Search over biaxial strain in the (0001) plane for a target density in CuS (P6_3mc)

This entry records the search for the biaxial strain in the (0001) plane at which the density of CuS (P6_3mc) reaches 4.454 g/cm³, within 0.010 g/cm³. Each run is a PET-OMat-S calculation performed in UPET. Calculations are available only at the following settings: -2.4, -1.2, 0, +1.2 and +2.4 %.

Starting at 0 %, the value obtained is 4.504 g/cm³. So far the result is too high. It is known that stretching a crystal usually lowers its density. The search therefore moves to +2.4 %, which yields 4.406 g/cm³. A straight line through the last two runs reaches the target at about +1.2 %. The nearest available setting is +1.2 %, which gives 4.456 g/cm³. With this result inside the tolerance, the search is complete after three runs.